Which of the crystals of space group P2/m has the wanted Young's modulus?

Which of 8 crystals of space group P2/m has a Young's modulus of 309 GPa, within 10 GPa? To answer this, we calculate the Young's modulus with MACE-MPA-0 in MACE 0.3.16, one candidate at a time.

The following table shows the mean nearest-neighbour distance of the candidates, as found in earlier calculations.

| candidate | mean nearest-neighbour distance (Å) |
|---|---|
| Al3In3Ni4 | 2.471 |
| Hf2TiTaN4 | 2.204 |
| Hf6NbVN8 | 2.222 |
| HfMo3N4 | 2.199 |
| ZrMo3N4 | 2.192 |
| LiAu2Pt | 2.780 |
| TiMo3N4 | 2.153 |
| MnFeNi3Pd3 | 2.600 |

Among crystals of space group P2/m, earlier results show a general pattern: where the mean nearest-neighbour distance is larger, the Young's modulus is mostly lower. This helps guide the search.

Our first choice is Al3In3Ni4, and its Young's modulus turns out to be 145 GPa. That is too low, so the next candidate should have a smaller mean nearest-neighbour distance: ZrMo3N4, at 2.192 Å. It gives 398 GPa. A linear estimate from the two most recent results suggests a mean nearest-neighbour distance of roughly 2.290 Å. The closest candidate left is Hf6NbVN8, at 2.222 Å, which yields 309 GPa. This matches the target within the tolerance, so this crystal is the one we were looking for.